We calculate the bulk modulus of 16 crystals that contain aluminium one by one with MACE-MPA-0 in MACE until one lands within 6.0 GPa of 110.5 GPa.

Earlier calculations give the formation energy of each candidate, as listed below.

| candidate | formation energy (eV/atom) |
|---|---|
| LuScAl2O6 (P2_1/c) | -3.264 |
| ZnAl2Ni (P2_1/m) | -0.247 |
| ZnAl6In3 (P1) | 0.104 |
| TiAl3O6 (R3) | -3.068 |
| Mg2ScAl3O8 (R-3m) | -3.165 |
| Ti3V3Al2C4 (P3m1) | -0.675 |
| Al3Ga2InP6 (P31m) | -0.482 |
| YAl2 (cubic Laves) | -0.532 |
| Sr3Al2O6 (I4/mmm) | -3.039 |
| ScAl2InS6 (R3) | -1.072 |
| AlGaIn2O4 (P-6m2) | -1.856 |
| YSc2AlN4 (R3m) | -1.620 |
| AlCuAg (P3m1) | -0.031 |
| La2AlPt4Si2Ge (P2_1/m) | -1.085 |
| Al2RhRu (Heusler) | -0.926 |
| Li3AlGa2O6 (P31m) | -2.204 |

Among crystals that contain aluminium, those with a higher formation energy mostly have a lower bulk modulus, according to earlier results. We use this to choose the next candidate.

We start with ScAl2InS6, which gives 85.8 GPa. To raise the value, we pick a crystal with a lower formation energy, AlGaIn2O4 at -1.856 eV/atom. It gives 131.3 GPa. A linear estimate places the target at about -1.498 eV/atom in formation energy, so we run YSc2AlN4, whose formation energy of -1.620 eV/atom is nearest. The result is 189.6 GPa. YSc2AlN4 breaks the rule of thumb and moves the value away from the target. Other factors besides formation energy clearly matter, so the search proceeds. To bring the value down, we pick a crystal with a higher formation energy, La2AlPt4Si2Ge at -1.085 eV/atom. It gives 113.0 GPa. This crystal satisfies the target of 110.5 GPa within the tolerance, and the search closes after four runs.